We look for the thickness of a film with (100) faces at which WP2 (C2/m) has a density of states near the Fermi level of 0.524 states/eV per atom, within 0.009 states/eV per atom, and run vdW-DF2 calculations in SIESTA to find it. All structures come from a prior relaxation with PBEsol. We pick the answer from 3.7, 7.4, 11.1 and 14.8 Å, because those are the only settings we can run.

We start at 3.7 Å and get 0.596 states/eV per atom.

We begin at the edge of the range and get a value that is too high. This leaves one direction open, so we continue with 11.1 Å and obtain 0.439 states/eV per atom.

The runs at 3.7 Å and 11.1 Å enclose the target, so we pick 7.4 Å between them and obtain 0.528 states/eV per atom.

The result falls within the tolerance, and we stop after three runs.